ScAlO3 (R3c): locating a target minimum direct gap as a function of strain along [0001] under uniaxial stress

The strain along [0001] under uniaxial stress at which the minimum direct gap of ScAlO3 (R3c) reaches 5.389 eV, within 0.006 eV, is determined from MS2 calculations performed with VASP 6.6.1. The crystal structures were not relaxed in these calculations but taken from a prior relaxation with PBEsol. The search was confined to the discrete settings -3.6, -2.4, -1.2 and 0 %.

The first run, at −1.2 %, gives 5.378 eV.

As this value lies below the target and the direction of change is not yet known, a second run is performed at 0 %, giving 5.392 eV. The result falls within the tolerance, and the search was terminated at this point.